We have 11 crystals that contain boron and want the one whose maximum zone-centre phonon frequency without LO shift is 858.5 cm⁻¹, give or take 30.0 cm⁻¹. Using r2SCAN+rVV10 in VASP 6.6.1, we compute the maximum zone-centre phonon frequency without LO shift candidate by candidate. We start from known values. Earlier calculations give the following mean nearest-neighbour distances:

```
candidate  structure  mean nearest-neighbour distance (Å)
InBSbP           R3m                               2.1936
B2SbAs          P3m1                               2.1235
BAs            P-6m2                               1.9440
B2O3            R-3c                               1.3676
BAs         P6_3/mmc                               1.9441
B2Te3           R-3c                               2.1708
BP          P6_3/mmc                               1.8471
BSb            P-6m2                               2.1466
BN              Fmm2                               1.4442
B2Se3           R-3c                               1.9579
BN          P6_3/mmc                               1.4441
```

For crystals that contain boron, earlier results suggest a simple rule: a larger mean nearest-neighbour distance mostly means a lower maximum zone-centre phonon frequency without LO shift. We follow it here.

The first candidate, B2Te3, comes out at 674.5 cm⁻¹. Too low, so we move to a smaller mean nearest-neighbour distance and try B2Se3 (1.9579 Å), which gives 768.2 cm⁻¹. By a linear estimate, the target should sit at a mean nearest-neighbour distance near 1.7527 Å. So we try BP, whose mean nearest-neighbour distance of 1.8471 Å is closest, and obtain 984.4 cm⁻¹. Going by a straight line through the last two points, a mean nearest-neighbour distance of about 1.9116 Å should hit the target. The nearest candidate left is BAs (P-6m2) (1.9440 Å), giving 849.0 cm⁻¹. This is the crystal we were looking for, found after four runs.